**Screening of crystals of space group P-3m1 for a target bulk modulus**

It was to be determined which of 13 crystals of space group P-3m1 has a bulk modulus of 227.4 GPa within 7.0 GPa. Candidates were calculated one after the other using SIESTA at the LDA level.

For each candidate, the mean nearest-neighbour distance was determined in earlier calculations. These values are listed in the following table.

| candidate | mean nearest-neighbour distance (Å) |
|---|---|
| PtSn2S6 | 2.519 |
| Pb3Te2Se | 3.131 |
| Sc2GaN3 | 2.171 |
| Mg3Bi2 | 2.945 |
| BaPb2P2 | 2.866 |
| PtPb2 | 2.771 |
| TiVN2 | 2.067 |
| GeSn2Te2Se | 2.974 |
| SiSn | 2.531 |
| Al6Ni2Ru | 2.422 |
| ZrTiSe4 | 2.604 |
| Al3Co2 | 2.380 |
| ZrTiS4 | 2.470 |

Among crystals of space group P-3m1, a larger mean nearest-neighbour distance has mostly been found together with a lower bulk modulus in earlier results. The choice of the next candidate is guided by this.

The first candidate was Mg3Bi2, for which a bulk modulus of 43.3 GPa was obtained. The value falls short of the target. Accordingly, Al3Co2, whose mean nearest-neighbour distance is smaller at 2.380 Å, was calculated next and yielded 156.0 GPa. Since the last result was too low, a candidate with a smaller mean nearest-neighbour distance was taken. For Sc2GaN3 (2.171 Å), 229.2 GPa was obtained. The target of 227.4 GPa is met by Sc2GaN3, with 229.2 GPa. The search required three runs.